## Search of crystals of space group R3m by bulk modulus

We look for a crystal with a bulk modulus of 46 GPa, allowing 6 GPa. There are 15 candidates, all crystals of space group R3m. The calculations use PET-MAD-S 1.6 in UPET, one candidate at a time.

We already have the mean nearest-neighbour distance of each candidate from earlier calculations. They are listed below.

| candidate | mean nearest-neighbour distance (Å) |
|---|---|
| SrTa3C6 | 1.7196 |
| Rb3KZnP2 | 2.8822 |
| NaAsTeSe | 2.8478 |
| NaSbTeSe | 2.9878 |
| GaIn4As2N3 | 2.2286 |
| In4Sb2AsP | 2.6577 |
| MoSiC2 | 1.9220 |
| Al5SbAsP3 | 2.4148 |
| TiAlWC | 2.2689 |
| Si5Sn3 | 2.4474 |
| VAlGe2 | 2.4859 |
| Al4SiC2 | 2.1053 |
| AlGa3InSb5 | 2.6737 |
| NaBiTeSe | 3.0400 |
| AlGa4As3N2 | 2.1649 |

For crystals of space group R3m, those with a larger mean nearest-neighbour distance mostly have a lower bulk modulus. This guides the choice.

First candidate: Si5Sn3. Result: 64 GPa. The result is above the target. We pick a crystal with a larger mean nearest-neighbour distance. This is In4Sb2AsP, at 2.6577 Å. It gives 50 GPa. So this is the crystal we wanted. It meets 46 GPa.